Using VASP with PBE, we vary the biaxial strain in the (001) plane for NbRuPb2O6 (P4/mmm) until its strain normal to the plane comes to 0.6 %, within 0.1 %. Calculations can be done at -2, -1, +1 and +2 % only, which sets the resolution of the answer.

Starting from −2 %, the calculation returns 1.3 %. The value so far is too high. Since a crystal that is stretched in a plane usually gets thinner across it, the next run moves to −1 %. It gives 0.6 %. This is within the tolerance, so the search stops here.